Target: an effective hole mass of 2.10 mₑ for Al4SiGeS10 (Pmn2_1), within 0.01 mₑ. The biaxial strain in the (001) plane is varied, and each run is calculated with PBE in VASP. Runs can be made at -0.8, 0, +0.8 and +1.6 % and at no other settings.

Starting at 0 %, the result is 1.92 mₑ. Too low, and the direction is not yet known. A probe at +0.8 % gives 2.06 mₑ. The direction was right, the step too short. A run further on, at +1.6 %, gives 2.10 mₑ. This satisfies the target within tolerance, and the search ends.